Here's the question. We have 11 sheets that contain tin. Which one has a band gap of 1.42 eV, within 0.10 eV? We calculate the band gap with r2SCAN+D3(BJ) in VASP 6.6.1, one candidate at a time. Each candidate has a known mean nearest-neighbour distance from earlier calculations. They are listed below.

```
candidate             form  mean nearest-neighbour distance (Å)
GeSnSe3S          2 layers                                2.541
ZrTi2Sn2Se10      2 layers                                2.609
GeSnBi4Se8        2 layers                                2.817
PtSn2Se5S         2 layers                                2.505
PtSnS4            2 layers                                2.422
Sn3Se3S2O     single layer                                2.415
TiSn2S6           2 layers                                2.497
ZnSn3O4       single layer                                2.083
SnF4              4 layers                                1.952
TiSnSe3S      single layer                                2.532
Pt2SnSe4S2        2 layers                                2.465
```

For sheets that contain tin, a larger mean nearest-neighbour distance mostly goes with a smaller band gap. That is what earlier results show. So it guides our choice.

First candidate: ZnSn3O4. Result: 2.93 eV. Above target. Next is Sn3Se3S2O, whose mean nearest-neighbour distance is larger, at 2.415 Å. We get 1.54 eV. From the last two points, a straight line gives a mean nearest-neighbour distance of roughly 2.444 Å. Pt2SnSe4S2 is closest among the rest, at 2.465 Å. We get 1.48 eV. That is close enough to 1.42 eV. We are done after three runs.